I am looking for a crystal among 11 crystals that contain molybdenum whose mean nearest-neighbour distance is 2.6530 Å, within 0.0200 Å. Each candidate is calculated in turn with rev-vdW-DF2 in VASP 6.6.1.

The candidates and their known mean atomic masses are:

| candidate | mean atomic mass (u) |
|---|---|
| WMoO4 (P-3m1) | 57.3 |
| Mo4Te7S (P3m1) | 109.1 |
| HfMoTeSe3 (P3m1) | 106.5 |
| MoTe2 (R3m) | 117.0 |
| TaMoTeS3 (P3m1) | 83.4 |
| Mo2SeS3 (P3m1) | 61.2 |
| V3MoTe2Se6 (Pm) | 81.5 |
| Mo4Te5SeS2 (P3m1) | 97.1 |
| MoSbI (P-6m2) | 114.9 |
| WMoN2 (P-3m1) | 77.0 |
| WMoSn2Se8 (Imm2) | 95.7 |

The choice is guided by earlier results for crystals that contain molybdenum. In these, crystals with a higher mean atomic mass mostly also have a larger mean nearest-neighbour distance.

1. WMoO4 is calculated first and gives 2.0436 Å.
2. That is too low, so the next candidate should have a higher mean atomic mass: Mo4Te7S, with 109.1 u. It gives 2.6822 Å.
3. A linear estimate from the last two results gives a mean atomic mass of about 106.7 u. The closest remaining candidate is HfMoTeSe3 (106.5 u). Its result is 2.6462 Å.

So this is the crystal that fits the target of 2.6530 Å. The search ends after three runs.